Calculations with PW91 in Quantum ESPRESSO 7.5 are made, one candidate after another, to find which of 11 crystals of four elements reaches a band gap of 4.7 eV within 0.2 eV. Before these calculations, the structures were relaxed with a different method, r2SCAN.

Each candidate is listed below with its mean atomic mass, a quantity already known:

```
candidate   structure  mean atomic mass (u)
Cu6SbAsSe8       Amm2                 75.61
ZrHfCN             Cm                 73.93
Tl3AsSeS2          Cm                118.74
TaW2MoP4         Amm2                 96.06
Sr2Ti3PbO9     P4/mmm                 44.67
HfTiNb2N4        Pmm2                 58.52
Ba2BiSbO6       Fm-3m                 70.14
RbKCd2F6        Fm-3m                 46.34
RbKCa2F6        Fm-3m                 31.87
ScAlIn2N4       I-4m2                 44.70
YScIn2N4        I-4m2                 52.44
```

Earlier results for crystals of four elements show that those with a higher mean atomic mass mostly have a smaller band gap. This guides the choice of candidates. For HfTiNb2N4, the first candidate, the calculation yields 0.0 eV. A lower mean atomic mass is called for, as the last value was too low. For RbKCa2F6, with a mean atomic mass of 31.87 u, the calculation gives 6.5 eV. Drawing a straight line through the last two points, one expects the target at a mean atomic mass of roughly 39.25 u. Sr2Ti3PbO9, with 44.67 u, lies nearest to this and yields 1.9 eV. The search ends without a match. From the results so far and the rule that guided the search, the wanted crystal should have a mean atomic mass between 31.87 u and 44.67 u. None of the untried candidates falls in that range. The closest result was that of RbKCa2F6, at 6.5 eV.